### Screening crystals of space group Cmmm for a target density of states near the Fermi level

The target was a density of states near the Fermi level of 0.372 states/eV per atom, within 0.010 states/eV per atom, and the candidates were 11 crystals of space group Cmmm. I calculated them one at a time with HSE06 in the unnamed plane-wave code.

Here is the mean atomic mass for each candidate, which was known beforehand.

| candidate | mean atomic mass (u) |
|---|---|
| LuWO4 | 70.5 |
| TaRu | 141.0 |
| Hf2NbN | 116.0 |
| Ta2CuRu | 131.6 |
| NbW | 138.4 |
| HfMo2N | 96.1 |
| V4C3O | 32.0 |
| TaNb | 136.9 |
| ZrHf3C4 | 84.3 |
| TaNbMo4 | 109.6 |
| TaW | 182.4 |

In earlier results for crystals of space group Cmmm, the density of states near the Fermi level was mostly higher when the mean atomic mass was higher, which I used to pick the next candidate. I started with NbW, which gave 0.617 states/eV per atom. The result was above the target, so the next candidate needed a lower mean atomic mass. I chose TaNbMo4 (109.6 u), which gave 0.343 states/eV per atom. Joining the last two results with a straight line gave about 112.6 u for the mean atomic mass needed. I picked Hf2NbN (116.0 u), the nearest one left, and got 0.366 states/eV per atom. The result was within the tolerance, so the search among the crystals ended here after three runs.